**In-plane stress of Ta2N (P-31m) as a function of biaxial strain in the (0001) plane**

We want to know the biaxial strain in the (0001) plane at which Ta2N (P-31m) has an in-plane stress of 5.94 GPa, to within 0.60 GPa. The runs below were done with PET-OMat-S in UPET. Calculations are available only at the following settings: -1.5, -0.75, +0.75 and +1.5 %.

We start at -0.75 %, which gives -3.25 GPa.
At this point the result is too low. It is known that more stretching needs more tensile stress. The search therefore continues with +1.5 %, and the value becomes 5.61 GPa.
Since this is within the tolerance, the search is complete.